## Screening crystals that contain selenium by linear thermal expansion coefficient at 300 K

The question was which of 10 crystals that contain selenium has a linear thermal expansion coefficient at 300 K of 28 ×10⁻⁶/K, to within 1 ×10⁻⁶/K. I calculated the linear thermal expansion coefficient at 300 K for one candidate at a time with PBEsol in VASP. Here are the bulk moduli of the candidates, as known from previous calculations:

```
candidate  structure  bulk modulus (GPa)
CaSe       rock salt                  52
La2PSe        P4/mmm                  80
Ba4TeSe3       Pm-3m                  38
CaSe        P6_3/mmc                  40
Cd4Te3Se       P-43m                  44
K4TeSe        P4/mmm                  16
TiSe         WC type                 129
KYSe2           R-3m                  39
Be4Te3Se       P-43m                  64
K7NaSe4        P-43m                  18
```

Past results for crystals that contain selenium show the bulk modulus and linear thermal expansion coefficient at 300 K moving in opposite directions for the most part, with a higher bulk modulus generally meaning a smaller linear thermal expansion coefficient at 300 K. That shaped the order of the search.

I started with CaSe (P6_3/mmc), which came out at 11 ×10⁻⁶/K. Being below the target, this pointed towards a lower bulk modulus, so I took K4TeSe next, with a bulk modulus of 16 GPa, and got 28 ×10⁻⁶/K. This crystal fits the target, so no further candidates needed checking.